## Screening crystals of space group C2 by formation energy

13 crystals of space group C2 are candidates. Target formation energy: −0.5449 eV/atom, within 0.0500 eV/atom. Each is calculated in turn with PBEsol in VASP.

Known mean atomic mass of the candidates:

```
candidate      mean atomic mass (u)
Ti2WSi2Ge4                     69.6
HfTi5C2N2                      47.0
Cd2Ge2BiAs2P                   95.0
ZrTi3Si4Ge4                    53.1
In5Sb2AsN2                     92.1
Cu2SeO                         55.5
CdPb2Te3                      151.6
InCuH2O2                       35.4
TaNbAg2O6                      58.6
ZrNbSi2Ge2                     64.3
Li2In4Bi2Se3S                  96.7
In4CuAuSn4                    119.5
Sn2SeS3                        68.8
```

In earlier results for crystals of space group C2, the formation energy is mostly higher when the mean atomic mass is higher. This is used to pick candidates.

First candidate: Cu2SeO, formation energy −0.3015 eV/atom.

To bring the result down, InCuH2O2 was tried, having a lower mean atomic mass of 35.4 u. It gives −0.7046 eV/atom.

By a straight line through the last two points, the target lies near 43.4 u in mean atomic mass. HfTi5C2N2 (47.0 u) is nearest and gives −1.1822 eV/atom.

Contrary to the guide, HfTi5C2N2 is further off. Mean atomic mass alone does not set the result. Continuing. Since the value was below the target, the search moved to a higher mean atomic mass with ZrTi3Si4Ge4, at 53.1 u, which gave −0.5746 eV/atom.

It is within tolerance, so this is the crystal sought.